**Screening crystals that contain carbon for a chosen value of the Grüneisen parameter**

This section seeks, among 15 crystals that contain carbon, one whose Grüneisen parameter is 1.687 within 0.050. Each candidate is calculated in turn with PBEsol in VASP 6.6.1.

For each candidate, the shear modulus is already known from earlier calculations and is given in the following table.

```
candidate         shear modulus (GPa)
ZrTaC2 (P4/mmm)                 207.9
ZrTa3C4 (Pm-3m)                 225.6
WMoC2 (P-3m1)                   242.8
TaC (WC type)                   146.6
Hf2CN (P4/mmm)                  208.7
NbWC (P4/nmm)                   158.6
ZrCO4 (I4_1/amd)                112.4
Ti3NbC4 (Pm-3m)                 202.6
Si3GeC4 (P-43m)                 176.4
CdCN2 (R-3m)                     24.2
TaNbC2 (R-3m)                   226.2
Si3C (P-3m1)                     63.6
ZrSiC2 (P3m1)                    52.0
GeSiC2 (P-4m2)                  167.7
Lu3InC (Pm-3m)                   78.9
```

Within crystals that contain carbon, earlier results show that the Grüneisen parameter is mostly larger where the shear modulus is higher. This tendency guides the selection.

First, ZrTa3C4 is calculated, giving a Grüneisen parameter of 1.847. To bring the value down, the next candidate is ZrTaC2, whose shear modulus is lower at 207.9 GPa. The result is 1.840. Next comes Ti3NbC4, chosen for its lower shear modulus of 202.6 GPa because the last result was too high, and it yields 1.661. Here the tolerance is met, and this crystal is the one that was looked for.